To locate the biaxial strain in the (001) plane at which CoRu7 (Pmmm) attains a density of 11.35 g/cm³ within 0.01 g/cm³, we performed SevenNet-l3i5 calculations in SevenNet at several settings. The setup permits computations at 0, +0.8, +1.6 and +2.4 %, and no further settings are included in the series.

Starting at 0 %, we obtain 11.64 g/cm³.

As the current result is too high and stretching a crystal usually lowers its density, the search continues on the side this indicates, with +1.6 %. That run gives 11.46 g/cm³.

A straight line through the last two runs reaches the target at about +2.58 %. The nearest available setting is +2.4 %, and there the calculation gives 11.36 g/cm³.

The target of 11.35 g/cm³ is thus met within the tolerance, which concludes the search.